Tuning the minimum direct gap of GeSbSe (Pnna) by biaxial strain in the (001) plane

The question is at which biaxial strain in the (001) plane the minimum direct gap of GeSbSe (Pnna) reaches 0.76 eV, within 0.01 eV. We answer it with PBE+D3(BJ) calculations in CP2K 2026.2. For this question, only the settings -1.5, -0.75, 0, +0.75 and +1.5 % are open to us in the runs.

We begin with 0 %, which yields 0.84 eV. Too high. To learn the direction, we make a second run at +1.5 %, which yields 0.68 eV. The last two runs, joined by a straight line, point to roughly +0.75 %. At +0.75 %, the nearest setting available, the result is 0.76 eV. The result is within the tolerance, which completes the search. In total we made three runs.